For CsKICl (P4/mmm), the aim is to find the pressure at which the mean nearest-neighbour distance becomes 3.33 Å, within 0.01 Å. This was done with PET-MAD-S 1.6+D3(BJ), using UPET. I should say that runs are possible at 0, 0.5, 1 and 2 GPa and at nothing in between.

At 0 GPa, the first calculation gave 3.44 Å. Up to now the value is too high. It is known that pressure usually brings the atoms closer together. Following that, the search moves on to 0.5 GPa, where the result is 3.41 Å. A linear estimate from the last two runs gives about 1.83 GPa. The next run was therefore at 2 GPa, the nearest available setting, with a result of 3.33 Å. That meets the target within the tolerance, so there was no need to go further. In all, the search used three runs.